## Selecting one of the crystals of space group I4/mmm that contain copper by its volume per atom

Our task is to find, among 9 crystals of space group I4/mmm that contain copper, a crystal whose volume per atom equals 11.16 Å³ within 0.20 Å³. Calculations with PBE in VASP are carried out for one candidate at a time. For all candidates, the mean atomic mass is known in advance. The values are as follows.

<table>
<tr><th>candidate</th><th>mean atomic mass (u)</th></tr>
<tr><td>Tl2CuO4</td><td>76.61</td></tr>
<tr><td>Ni2CuO3</td><td>38.15</td></tr>
<tr><td>Cu2Rh</td><td>76.67</td></tr>
<tr><td>Ni3Cu2</td><td>60.63</td></tr>
<tr><td>Cs2Cu</td><td>109.79</td></tr>
<tr><td>Al5Cu3</td><td>40.69</td></tr>
<tr><td>Ta3Cu</td><td>151.60</td></tr>
<tr><td>CuRe2</td><td>145.32</td></tr>
<tr><td>Cu2Os</td><td>105.77</td></tr>
</table>

Among crystals of space group I4/mmm that contain copper, a higher mean atomic mass has mostly gone together with a larger volume per atom in earlier results. We use this tendency to choose among the candidates.

1. The search starts at Cu2Os, whose calculated volume per atom is 12.84 Å³.
2. Too high a value calls for a lower mean atomic mass. The next candidate is Cu2Rh, at 76.67 u, and it yields 12.78 Å³.
3. This is too high, so a crystal with a lower mean atomic mass is taken next: Tl2CuO4, with a mean atomic mass of 76.61 u. It gives 13.12 Å³.
4. The result for Tl2CuO4 has moved away from the target, contrary to the rule of thumb. Evidently the mean atomic mass is not all that determines the outcome. The search continues. Since the value is too high, the next candidate should have a lower mean atomic mass. We choose Ni3Cu2 (60.63 u), which gives 11.27 Å³.

This meets the requirement, and the search is complete after four runs.